This search targets a formation energy of -0.8987 eV/atom, within 0.0050 eV/atom, for TiMoN2 (P-6), varying the share of Mo replaced by Cr. All runs use PET-OMat-S in UPET 0.3.1. Runs can be performed at 0, 33.3, 66.7 and 100 %, and at no other setting.

The first run, at 66.7 %, gives -0.8675 eV/atom.

The result exceeds the target. To establish the direction, a second run is made at 0 %. It gives -0.9311 eV/atom.

A straight line through the last two runs reaches the target at about 34 %. The nearest available setting is 33.3 %, which gives -0.9009 eV/atom.

The deviation from the target is within the tolerance. The search therefore ends.